Among crystals of three elements, a crystal with the wanted mean nearest-neighbour distance

The mean nearest-neighbour distance of 12 crystals of three elements is calculated one by one with optPBE-vdW in VASP until one comes within 0.03 Å of 2.42 Å. For every candidate, the mean atomic mass is known in advance. The values are as follows.

```
candidate                  mean atomic mass (u)
Ca3PbF8 (Pm-3m)                            40.0
CdGeO3 (R-3)                               46.6
NiIrSi4 (P4/mmm)                           60.5
Sc2TeSe2 (R3m)                             75.1
Sn2SeS3 (R-3m)                             68.8
W3Te4S2 (P1)                              125.1
BaSnO3 (cubic perovskite)                  60.8
Si2TeS3 (Cm)                               46.7
MgGeO3 (R-3)                               29.0
TiNbCu (P4/nmm)                            68.1
Ti4C3O (Cmmm)                              30.4
InCuSe2 (P-4m2)                            84.1
```

Among crystals of three elements, a higher mean atomic mass has mostly gone with a larger mean nearest-neighbour distance in earlier results, and the search uses this as a guide.

1. The search starts with Si2TeS3, which gives a mean nearest-neighbour distance of 2.22 Å.
2. This is too low, so a crystal with a higher mean atomic mass is next: TiNbCu, whose mean atomic mass is 68.1 u. It gives 2.71 Å.
3. A straight line through the last two results puts the target at a mean atomic mass of about 55.4 u. Of the candidates left, NiIrSi4 comes nearest (60.5 u), and it gives 2.40 Å.

The crystal therefore meets the condition, and no further candidates need to be checked.